### The pressure at which Al2O3 (R-3c) reaches a target minimum direct gap

We ask at which pressure the minimum direct gap of Al2O3 (R-3c) reaches 6.634 eV, within 0.010 eV. We answer this with LDA calculations in SIESTA 5.4.2. Calculations are available only at 0, 2, 4 and 6 GPa.

We start at 0 GPa. This gives 6.444 eV.
The opening run, at an extreme setting, returns too low a value. This leaves settings on one side only. With 4 GPa, the result is 6.641 eV.
This agrees with the target within the tolerance, and the search ends.